## Searching films that contain barium for a given surface energy

In this exercise I search 12 films that contain barium for a surface energy of 0.17 J/m², within 0.03 J/m², calculating one candidate at a time with SevenNet-0 in SevenNet.

For each candidate, the mean nearest-neighbour distance is known from earlier work, and I collect the values in the following table.

| candidate | crystal structure | film | mean nearest-neighbour distance (Å) |
|---|---|---|---|
| BaLiBi(11-20) | P-6m2 | 9.7 Å | 3.031 |
| BaGeO3(001) | P2_12_12_1 | 6.4 Å | 1.953 |
| Ba2TaBiO6(010) | C2/m | 12.2 Å | 2.154 |
| BaSrI2F2(010) | P2_1/m | 6.8 Å | 2.679 |
| BaZrS3(001) | Pnma | 13.9 Å | 2.608 |
| Ba6SiGeI4(010) | Fdd2 | 7.1 Å | 3.370 |
| Ba2LaNbO6(010) | C2/m | 12.3 Å | 2.191 |
| BaSrZr2O6(100) | I-42m | 8.7 Å | 2.166 |
| BaTaSbO6(11-20) | P312 | 5.4 Å | 1.994 |
| BaAg2SnS4(010) | I222 | 10.7 Å | 2.542 |
| BaF2(111) | fluorite | 14.5 Å | 2.690 |
| BaSe(001) | rock salt | 13.3 Å | 3.286 |

In earlier results for films that contain barium, the mean nearest-neighbour distance and the surface energy mostly move in opposite directions: a larger mean nearest-neighbour distance usually means a lower surface energy. I let this guide the search. My first calculation is for BaZrS3(001), which gives 0.43 J/m². The result is above the target. I therefore choose BaLiBi(11-20), with a larger mean nearest-neighbour distance of 3.031 Å, and get 0.47 J/m². Against the rule of thumb, BaLiBi(11-20) takes me further from the target. The mean nearest-neighbour distance alone does not decide the result, and I go on. Since the value is too high, I move to Ba6SiGeI4(010), whose mean nearest-neighbour distance is larger at 3.370 Å. The result is 0.16 J/m². So this crystal is the one I wanted, and I stop here.